## CoPtSiGe (Pmc2_1): volume per atom as controlled by strain along [100] under uniaxial stress

Using PBE in VASP, the strain along [100] under uniaxial stress was adjusted from run to run to bring the volume per atom of CoPtSiGe (Pmc2_1) to 14.15 Å³, within 0.01 Å³. The available settings are limited to -4.5, -3, -1.5 and 0 %.

The first run, at 0 %, gives 14.28 Å³. The current value is too high, and stretching a crystal usually gives it more volume. The search therefore continued with -1.5 %, which produced 14.23 Å³.

From a linear estimate the target should lie at roughly -3.9 %. The run is made at -4.5 %, the closest available setting, and returns 14.12 Å³. A straight line through the last two runs reaches the target at about -3.7 %. The nearest available setting is -3 %, which gives 14.17 Å³. The search closes with no setting found. -3 % gives the closest result, 14.17 Å³, and is one of the two neighbouring settings -4.5 % and -3 % whose results bracket 14.15 Å³. Joining those results with a straight line gives about -3.6 % for the target.